The task is to bring the minimum direct gap of MgO (rock salt) to 4.81 eV, within 0.03 eV, by changing the pressure. Each run is a PBEsol calculation in Elk 10.4.9. The choice is limited to 0, 3, 6 and 12 GPa. A run at a setting in between is not possible.

At 0 GPa, the first run gives 4.65 eV.

We started at an extreme setting. The value there is too low. This leaves settings on one side only. Next comes 3 GPa, with a result of 4.83 eV.

This is close enough to 4.81 eV. The search ends after two runs.